### Finding the strain along [100] under uniaxial stress at which HfO2 (P2_1/c) reaches a given minimum direct gap

This search looked for the strain along [100] under uniaxial stress that brought the minimum direct gap of HfO2 (P2_1/c) to 4.015 eV, with a tolerance of 0.009 eV, using TPSS in VASP 6.6.1. All structures used here had been relaxed beforehand with PBE. The set of settings at which runs could be made was restricted to -3, -1.5, 0, +1.5 and +3 %.

A first calculation was made at 0 %. The result was 4.100 eV. The value was above the target. Since one run gave no direction, a second run followed at -3 %, giving 4.199 eV. The last two runs, joined by a straight line, pointed to about +2.6 %. At +3 %, the closest available setting, the result was 4.019 eV. This value was accepted as within the tolerance, which ended the search.